For ScAlO3 (C2/m), at which biaxial strain in the (001) plane does the density come to 3.391 g/cm³ within 0.008 g/cm³? This is settled by PBE calculations in CP2K 2026.2. Worth bearing in mind that runs are limited to -1.6, -0.8, 0, +0.8 and +1.6 %.

First run at 0 %: 3.467 g/cm³. Current result too high. Physically, stretching a crystal usually lowers its density. That points towards +1.6 %, which returns 3.387 g/cm³. That is within the tolerance of the target, so the search stops here after two runs.